This section finds the thickness of a film with (11-20) faces giving CdHClO (P6_3mc) an ionisation energy of 8.40 eV, within 0.03 eV, using HSE06@PBE calculations in GPAW. Structure relaxation was carried out with r2SCAN prior to the calculations reported here. The data set contains runs at 3.7, 5.5, 7.3 and 9.1 Å and at no other settings.

The search starts at 9.1 Å, which gives 8.15 eV.

7.3 Å is run second. The first run used an extreme setting and gave too low a value, which leaves only settings on one side. The value for 7.3 Å is 8.40 eV.

This value meets the target within the tolerance, and the search is finished after two runs.